**Ca6SiSnO2 (P4/mmm): strain normal to the plane against biaxial strain in the (110) plane**

Goal: the biaxial strain in the (110) plane where Ca6SiSnO2 (P4/mmm)'s strain normal to the plane comes to -0.53 %, within 0.10 %. Calculations are done with PBEsol in VASP. The available settings are -2.4, -1.2, +1.2 and +2.4 %, and no others.

The first run is at +2.4 %. It gives -1.15 %. The value so far is too low. We know that a crystal that is stretched in a plane usually gets thinner across it. So the next setting is -1.2 %. It gives 0.61 %. Draw a straight line through the last two results. It meets the target near +1.1 %. So the next run is at +1.2 %, which gives -0.59 %. The result is close enough to -0.53 %. The search ends after three runs.